To find the pressure at which the minimum optical phonon frequency of AlCoAg2 (P4/mmm) comes to 96 cm⁻¹ (within 1 cm⁻¹), I did a series of PBEsol calculations with VASP 6.6.1. Only 0, 2, 4 and 6 GPa are available as settings for these runs.

The run at 0 GPa came first, with 93 cm⁻¹. After the first result came back too low at an end of the range, the search could only go one way. 2 GPa was next in line and returned 97 cm⁻¹. This lands close enough to the target of 96 cm⁻¹, and the search ended after two runs. For exactly 96 cm⁻¹, interpolating between the runs suggests roughly 1.50 GPa.